We search among 12 crystals that contain tantalum for one with a density of states near the Fermi level of 0.82 states/eV per atom within 0.03 states/eV per atom, computing one candidate at a time with PBE in VASP.

The following table gives the mean nearest-neighbour distance of the candidates, as obtained in earlier calculations.

```json
[
  {"candidate": "TiTaAl4 (F222)", "mean nearest-neighbour distance (Å)": 2.743},
  {"candidate": "Ba2TaNbO6 (P4/mmm)", "mean nearest-neighbour distance (Å)": 2.216},
  {"candidate": "TaNbSi2 (P4/mmm)", "mean nearest-neighbour distance (Å)": 2.573},
  {"candidate": "TaRu3 (Cu3Au type)", "mean nearest-neighbour distance (Å)": 2.756},
  {"candidate": "Ti4TaC5 (I4/mmm)", "mean nearest-neighbour distance (Å)": 2.151},
  {"candidate": "TiTaN2O (Fmmm)", "mean nearest-neighbour distance (Å)": 2.031},
  {"candidate": "Na2TaZnO4 (P-6m2)", "mean nearest-neighbour distance (Å)": 2.041},
  {"candidate": "Ti2TaNbN4 (P2/m)", "mean nearest-neighbour distance (Å)": 2.148},
  {"candidate": "TaNbC2 (Imm2)", "mean nearest-neighbour distance (Å)": 2.275},
  {"candidate": "Ba2HfTaO6 (P4/mmm)", "mean nearest-neighbour distance (Å)": 2.239},
  {"candidate": "TaZnSb2 (R3m)", "mean nearest-neighbour distance (Å)": 2.673},
  {"candidate": "TaNbN (P3m1)", "mean nearest-neighbour distance (Å)": 2.173}
]
```

Among crystals that contain tantalum, a larger mean nearest-neighbour distance mostly goes with a higher density of states near the Fermi level, according to earlier results. We use this to pick the next candidate.

1. Candidate one is Na2TaZnO4, which yields 0.13 states/eV per atom.
2. Since the result is too low, we go to a larger mean nearest-neighbour distance: TaNbSi2, at 2.573 Å, gives 0.65 states/eV per atom.
3. The last two results define a line that meets the target at a mean nearest-neighbour distance of roughly 2.747 Å. We choose TiTaAl4, with 2.743 Å, and get 1.05 states/eV per atom.
4. A linear estimate from the last two results places the target near a mean nearest-neighbour distance of 2.645 Å. We take TaZnSb2, the closest remaining candidate at 2.673 Å, and obtain 0.81 states/eV per atom.

This crystal is the one the search looks for, and the search ends after four runs.